Finding a target mean nearest-neighbour distance within crystals of space group I-4m2

Using rSCAN in VASP 6.6.1, I calculate the mean nearest-neighbour distance of 10 crystals of space group I-4m2 one at a time until one gives 2.38 Å within 0.03 Å. The table gives the known mean atomic mass of each candidate.

| candidate | mean atomic mass (u) |
|---|---|
| AlGa2P3 | 43.2 |
| MgCd2Te2S | 89.4 |
| AlGa2As3 | 65.2 |
| In3Sb2As | 110.5 |
| Ga5AsP4 | 54.7 |
| Y2AsPO8 | 34.3 |
| AlGa2N3 | 34.7 |
| Sc2AlInN4 | 36.0 |
| AlGa2Sb3 | 88.6 |
| GeBiSbSe4 | 102.8 |

Among crystals of space group I-4m2, those with a higher mean atomic mass have mostly shown a larger mean nearest-neighbour distance in earlier results. I relied on this when selecting candidates.

1. MgCd2Te2S comes first, and its mean nearest-neighbour distance is 2.69 Å.
2. Too high, so next comes AlGa2As3 with a lower mean atomic mass of 65.2 u, giving 2.46 Å.
3. A linear estimate from the last two results points to a mean atomic mass near 56.8 u. The closest remaining candidate is Ga5AsP4, at 54.7 u, which gives 2.37 Å.

It matches the target of 2.38 Å, so the search ends with this crystal.